Objective: a mean nearest-neighbour distance of 2.782 Å ± 0.030 Å among 10 crystals that contain lithium. Method: WC in GPAW, one candidate per run.

The known mean atomic mass of each candidate is listed below.

| candidate | mean atomic mass (u) |
|---|---|
| Li2NbBiO6 (R3) | 41.18 |
| LiInO2 (I4_1/amd) | 38.44 |
| LiAl2Cu (Heusler) | 31.11 |
| Li2NbF6 (P-31m) | 24.53 |
| LiZnN (half-Heusler) | 28.78 |
| LiBeSb (P6_3mc) | 45.90 |
| LiAlS2 (P3m1) | 24.51 |
| LiInO (P4/mmm) | 45.92 |
| LiAl2Pt (Heusler) | 64.00 |
| LiInSn (half-Heusler) | 80.16 |

For crystals that contain lithium, earlier results link a higher mean atomic mass to a mostly larger mean nearest-neighbour distance. The next candidate is chosen on that basis.

Run 1: Li2NbF6, 1.992 Å. The result is too low. LiInSn, with a higher mean atomic mass (80.16 u), follows and gives 2.793 Å. This crystal meets the target, and no further candidates need to be checked.